The goal is the biaxial strain in its plane at which Bi2Te2Se (single layer) has a band gap of 0.958 eV, to within 0.010 eV. Each run uses MS2 in GPAW. All crystal structures had been relaxed with PBE before these calculations. Runs are possible only at 0, +1, +2 and +3 %.

The first run, at 0 %, gives 1.101 eV.

The result is too high, and the first run sat at the edge of the range. So only one direction is left. Running +1 % gives 1.025 eV.

A straight line through the last two runs reaches the target near +1.9 %. The nearest available setting is +2 %, which gives 0.953 eV.

This is within the tolerance. The search ends.

The runs, in the order they were carried out, are collected here.

| strain (%) | band gap (eV) |
|---|---|
| 0 | 1.101 |
| 1 | 1.025 |
| 2 | 0.953 |